The search asks which of 12 crystals of space group P-4m2 has a mean nearest-neighbour distance of 2.541 Å, within 0.020 Å. The mean nearest-neighbour distance is calculated with vdW-DF-C09 in SIESTA, one candidate at a time.

Each candidate's mean atomic mass was already known, and these values are collected below.

| candidate | mean atomic mass (u) |
|---|---|
| Ni3Pt3Sn2 | 125 |
| In3AgSb2Te2 | 119 |
| ZrHfS4 | 66 |
| Ni3Pt3Pb2 | 147 |
| Zn2SeS | 60 |
| HfSiC2 | 58 |
| CsKMgSe2 | 71 |
| In2SbN | 91 |
| GaInAs2 | 84 |
| Li2Ga2SiGe | 42 |
| Al2AsP | 40 |
| ZrHfSe4 | 98 |

In earlier results for crystals of space group P-4m2, a larger mean nearest-neighbour distance mostly appears together with a higher mean atomic mass, and the search used this relation to decide which candidates to calculate.

1. Calculating ZrHfSe4 first yields a mean nearest-neighbour distance of 2.664 Å.
2. Being above the target, this calls for a lower mean atomic mass. The next candidate is therefore GaInAs2, whose mean atomic mass of 84 u leads to 2.537 Å.

That result matches the target of 2.541 Å, so this crystal is the one that was sought.